Selection of a crystal from crystals that contain selenium by its minimum direct gap

The question is which of 13 crystals that contain selenium has a minimum direct gap of 0.73 eV, within 0.08 eV. The minimum direct gap is calculated for one candidate at a time with mBJ in VASP 6.6.1. The crystal structures had been relaxed beforehand with PBEsol, a different method from the one used here.

The mean atomic mass is already known for every candidate and is listed below.

\begin{tabular}{lr}
\hline
candidate & mean atomic mass (u) \\
\hline
GePbSeS (R3m) & 97.72 \\
Mg3ZnSe2S2 (P3m1) & 45.04 \\
PbSe (rock salt) & 143.09 \\
Ga5CuSe8 (P-42m) & 74.57 \\
ZnHgSe2 (P3m1) & 105.98 \\
Cd3Hg2Se5 (I-4m2) & 113.33 \\
Pb4TeSe3 (C2/m) & 149.16 \\
MgZn2TeSe2 (P3m1) & 73.43 \\
Pb2TeSe (Pmc2\_1) & 155.24 \\
Si3GeP4SeO (P1) & 37.58 \\
Mg4TeSeS2 (P3m1) & 45.99 \\
CdCu4HgSi2Se8 (Pm) & 78.45 \\
ZnPbSeS (P3m1) & 95.90 \\
\hline
\end{tabular}

Earlier results for crystals that contain selenium indicate that those with a higher mean atomic mass mostly have a smaller minimum direct gap, and the choice was guided by this.

For Mg3ZnSe2S2, taken as the first candidate, 3.55 eV is obtained. To bring the result down, Pb2TeSe was tried, having a higher mean atomic mass of 155.24 u. It gives 0.68 eV. This is therefore the crystal that was being looked for, with the target of 0.73 eV met within tolerance.